## Candidate films that contain calcium for a prescribed electron affinity

Which of 15 films that contain calcium has an electron affinity of 2.45 eV, within 0.10 eV? Calculations with PBEsol in SIESTA 5.4.2 are run for one candidate at a time. For each candidate, earlier calculations provide the band gap. They are summarised below.

| candidate | crystal structure | film | band gap (eV) |
|---|---|---|---|
| CaIn2P2(11-20) | P6_3/mmc | 8.0 Å | 0.3 |
| CaCl2(010) | Pnnm | 16.0 Å | 5.2 |
| CaZn2Sb2(11-20) | P-3m1 | 8.8 Å | 0.9 |
| Ca2NCl(11-20) | P-3m1 | 3.6 Å | 1.3 |
| CaSO4(110) | F-43m | 6.0 Å | 5.4 |
| CaHfO2F2(11-20) | R3m | 7.4 Å | 4.4 |
| CaMg2Bi2(0001) | P-3m1 | 15.2 Å | 0.6 |
| CaBr2(001) | rutile | 4.4 Å | 5.1 |
| CaZnCdSb2(11-20) | P3m1 | 6.8 Å | 0.5 |
| CaAl2Si2(11-20) | – | 8 Å, Ca at the surface | 0.4 |
| CaF2(010) | Pmc2_1 | 8.3 Å | 5.7 |
| SrCaAl4Si4(11-20) | – | 8 Å, Sr at the surface | 0.3 |
| CaCu2S2(11-20) | P-3m1 | 7.7 Å | 1.5 |
| SrCaTi2O6(100) | I-42m | 10.8 Å | 2.6 |
| Ca2ZrSnS6(010) | P2_1/c | 3.5 Å | 0.9 |

Earlier results for films that contain calcium show that the band gap and the electron affinity mostly move in opposite directions. This trend guides the choice of candidates.

The search starts with CaIn2P2(11-20), which gives 3.42 eV. This result is too high. A crystal with a larger band gap is taken next. This is SrCaTi2O6(100), with a band gap of 2.6 eV, and it gives 3.56 eV. The result for SrCaTi2O6(100) moved away from the target, against the rule of thumb. The band gap is therefore not all that counts. The search goes on. Since the result is too high, a candidate with a larger band gap is chosen. CaCl2(010) has a band gap of 5.2 eV and gives 2.40 eV. This crystal is therefore the one sought, and the search ends.